Screening of crystals that contain tellurium for a target maximum zone-centre phonon frequency without LO shift

I wanted to find out which of 11 crystals that contain tellurium had a maximum zone-centre phonon frequency without LO shift of 356 cm⁻¹, within 3 cm⁻¹. The candidates were calculated one at a time with PET-MAD-S 1.6+D3(BJ) in UPET 0.3.1.

The mean atomic mass of each candidate was already known and is listed in the following table.

| candidate | mean atomic mass (u) |
|---|---|
| Hg4Te2SeS (Amm2) | 146.07 |
| Ga5InTe6 (Cm) | 102.42 |
| In8Te2Se3S3 (Pm) | 94.18 |
| In3AuP2Te2 (P-4m2) | 107.32 |
| Mg2TeS (P3m1) | 52.07 |
| ZnCd4Te3Se2 (R3m) | 105.58 |
| CdHg4TeSe4 (Imm2) | 135.83 |
| Sb4Te3S3 (Cm) | 96.60 |
| W4Te3Se5 (P3m1) | 126.08 |
| ScSb3Te4Se2 (Pm) | 107.86 |
| ScBi2SbTe6 (R3m) | 135.03 |

Since earlier results for crystals that contain tellurium mostly paired a higher mean atomic mass with a lower maximum zone-centre phonon frequency without LO shift, this was used to decide which candidate to try.

First, ScSb3Te4Se2 was calculated, giving a maximum zone-centre phonon frequency without LO shift of 230 cm⁻¹. To bring the value up, a candidate with a lower mean atomic mass was needed. The choice was In8Te2Se3S3, at 94.18 u, and its result was 292 cm⁻¹. The value was too low. The next candidate therefore had a lower mean atomic mass: Mg2TeS, with 52.07 u, which gave 354 cm⁻¹. This matched the target of 356 cm⁻¹, and the search was stopped.